We want to find the share of Ni replaced by Pd at which the volume per atom of Co2Ni3Si10 (Immm) comes to 14.3 Å³, to within 0.1 Å³, and use r2SCAN calculations in VASP for this purpose. The calculations can only be run at the following settings: 0, 33.3, 66.7 and 100 %.

A first calculation at 0 % yields 12.7 Å³. Since the first run, made at the end of the range, gave a value that was too low, every setting that could raise it lies on the same side. We take 33.3 % next and find 13.2 Å³. The change was in the right direction, yet too small. Going further, to 100 %, gives 14.4 Å³. This agrees with the target within the tolerance, which concludes the search.